Finding a crystal with a chosen transverse speed of sound among crystals that contain gadolinium

Target: a transverse speed of sound of 2.6 km/s, within 0.1 km/s. Candidates: 13 crystals that contain gadolinium. I calculate them one by one with r2SCAN, in the unnamed code.

Known mean nearest-neighbour distances of the candidates, from earlier calculations:

| candidate | structure | mean nearest-neighbour distance (Å) |
|---|---|---|
| GdGaO3 | R3c | 2.017 |
| Gd4BiSbN4 | P4/mmm | 2.542 |
| GdScO3 | Pnma | 2.127 |
| GdY3Sc4O12 | Pm | 2.119 |
| GdGa3O6 | C2/m | 1.899 |
| GdGa3O6 | R3 | 1.968 |
| Gd3YSc4O12 | Pm | 2.124 |
| GdYSc2O6 | Pmn2_1 | 2.121 |
| Gd3GaO6 | R3 | 2.098 |
| Gd4BiSbO4 | Pmmn | 2.514 |
| Gd2O3 | P-4m2 | 2.302 |
| Gd2C | R-3m | 2.497 |
| Gd4BiSbO4 | P4/mmm | 2.513 |

My choice follows earlier results for crystals that contain gadolinium, in which the transverse speed of sound is mostly lower where the mean nearest-neighbour distance is larger. Gd3YSc4O12 comes first. It gives 3.8 km/s. That is above the target. Next is Gd4BiSbO4 (P4/mmm), with a larger mean nearest-neighbour distance of 2.513 Å. Result: 2.0 km/s. Below target. The next choice is Gd2O3, with a smaller mean nearest-neighbour distance of 2.302 Å, giving 2.5 km/s. So this is the one, and I stop here.